**Searching crystals of space group I-42m for one with the wanted bulk modulus**

Among 12 crystals of space group I-42m, the aim was to find one whose bulk modulus is 85.75 GPa, give or take 2.00 GPa. Each candidate was calculated in turn with PBEsol, using the unnamed plane-wave code.

The candidates' mean nearest-neighbour distances, from calculations done earlier, are set out in this table:

```
candidate    mean nearest-neighbour distance (Å)
CdAg2GeTe4                                 2.680
Cu3AsS4                                    2.253
Mg2AlAgS4                                  2.338
Cu2HgSiS4                                  2.233
Cu2HgSiTe4                                 2.578
Li2CdSiTe4                                 2.603
MgAg2SiSe4                                 2.410
SrCu2SiS4                                  2.282
MgCd2HgSe4                                 2.598
Cu2HgSiSe4                                 2.376
AlNi2AgTe4                                 2.507
La4FeRu3Si4                                2.594
```

Within crystals of space group I-42m, earlier results point to a lower bulk modulus for those with a larger mean nearest-neighbour distance in most cases, so I used that as a guide.

First up was SrCu2SiS4, at 65.83 GPa.

Since the result is below the target, I picked Cu2HgSiS4, whose mean nearest-neighbour distance is smaller, at 2.233 Å. It came out at 85.11 GPa.

So this is the crystal in question, and the search ended after two runs.